A search over biaxial strain in the (001) plane for the wanted volume per atom of Ag2Mo5 (Fmmm)

Take Ag2Mo5 (Fmmm). We change its biaxial strain in the (001) plane until the volume per atom is 15.40 Å³, within 0.02 Å³. The calculations are PBEsol, done in VASP. The catch is that runs exist for -2.25, -1.5, -0.75 and 0 % and for nothing in between.

First try: -2.25 %. That gives 15.25 Å³.

The value came out too low. What we know is that stretching a crystal usually gives it more volume. So -0.75 % is the sensible next step. It gives 15.52 Å³.

Draw a straight line through the last two runs. It hits the target at about -1.42 %. The nearest setting we can use is -1.5 %, and it gives 15.39 Å³.

This is close enough to 15.40 Å³. We are done, after three runs.

All the runs are collected in the table that follows. The order is the order in which they were made.

| strain (%) | volume per atom (Å³) |
|---|---|
| -2.25 | 15.25 |
| -0.75 | 15.52 |
| -1.5 | 15.39 |